Target: a band gap of 5.288 eV ± 0.010 eV for MgAl2O4 (spinel). Parameter varied: pressure. Method: PBEsol, FLEUR MaX-R8.1. The protocol allows calculations at 0, 1.5, 3 and 4.5 GPa and at no intermediate or further settings.

Starting at 0 GPa, the calculation yields 5.214 eV. Since the result at the extreme setting was already too low, the search continues on the one remaining side with 3 GPa, which gives 5.358 eV. The last two runs, joined by a straight line, place the target at about 1.5 GPa. At 1.5 GPa, the nearest setting available, the result is 5.287 eV. This meets the target of 5.288 eV within the tolerance, and the search stops here.